Which of 9 crystals of space group R3m has a minimum direct gap of 1.666 eV, within 0.100 eV? To answer this, the minimum direct gap is calculated for one candidate at a time with r2SCAN+rVV10 in VASP.

The following table lists the volume per atom of each candidate, known from earlier calculations.

```
candidate,volume per atom (Å³)
Ga2TeSe,27.521
Si3Ge4Sn,22.973
KNbO3,12.873
NbGaC2,13.400
ScInAsCl,29.100
SnSb2Te2Se2,29.955
HfSeS,23.627
CaTiO3,11.502
ScSbTeSe2,27.356
```

Previous results show a trend within crystals of space group R3m: a larger volume per atom mostly goes with a smaller minimum direct gap. The search uses this to choose.

As a starting point, Ga2TeSe is calculated, giving a minimum direct gap of 0.867 eV. The value is below the target. Moving to a smaller volume per atom, the search turns to HfSeS (23.627 Å³), which gives 1.266 eV. Because the last result is too low, Si3Ge4Sn is chosen next for its smaller volume per atom, 22.973 Å³. It yields 0.159 eV. Against expectation from the volume per atom, the value for Si3Ge4Sn lies further from the target. Other factors evidently play a part, and the search continues. Since the result falls short of the target, the next candidate is NbGaC2, with a smaller volume per atom of 13.400 Å³. Its result is 1.620 eV. That crystal meets the target of 1.666 eV, and the search stops here.